# Crystals that contain gallium screened for a target band gap

Among 13 crystals that contain gallium, one with a band gap of 3.99 eV to within 0.10 eV was sought. Candidates were calculated one at a time with r2SCAN in VASP.

Each candidate's mean nearest-neighbour distance has been obtained in earlier calculations. The values are summarised in the following table.

| candidate | structure | mean nearest-neighbour distance (Å) |
|---|---|---|
| AlGaTe3 | C2/m | 2.6633 |
| AlGaRh2 | R-3m | 2.5711 |
| GaHO2 | Pmn2_1 | 1.3798 |
| GaAlN2 | Pmc2_1 | 1.9023 |
| GaIn2SbP2 | Imm2 | 2.4781 |
| Ga2B2SbAsN2 | Pm | 1.8236 |
| V2Ga | I4/mmm | 2.5694 |
| GaSbAsP | R3m | 2.4916 |
| MgAl2Ga2CdO8 | Imm2 | 1.9509 |
| GaIn5As2N4 | P31m | 2.1926 |
| AlGa3Te2Se2S2 | P1 | 2.3832 |
| Al2GaInAs3P | Pm | 2.4390 |
| GaInN2 | Pna2_1 | 2.0011 |

Earlier results for crystals that contain gallium show that those with a larger mean nearest-neighbour distance mostly have a smaller band gap. This trend guided the choice of candidates. The first candidate is AlGaRh2, with a calculated band gap of 0.00 eV. Below target. Next is GaHO2, chosen for its smaller mean nearest-neighbour distance (1.3798 Å), with the result 4.05 eV. Hence this crystal is the one being looked for, and no further candidates need to be examined.